A search over biaxial strain in the (001) plane for a target volume per atom in Cu2AgSn (Pmn2_1)

The question is at which biaxial strain in the (001) plane the volume per atom of Cu2AgSn (Pmn2_1) reaches 15.43 Å³, within 0.01 Å³. We answer it with PET-OMAD-S calculations in UPET. In this protocol, the allowed settings are fixed to -1, -0.5, 0, +0.5 and +1 %. Intermediate settings cannot be run.

We start at −1 % and obtain 15.17 Å³. Known from physics: stretching a crystal usually gives it more volume. With the current value too low, the search moves to −0.5 % and obtains 15.22 Å³. From a linear estimate through the two most recent runs, the target should lie at about +1.60 %. The next run is at +1 %, the nearest available setting, and gives 15.43 Å³. That is close enough to the target, and no further run is needed.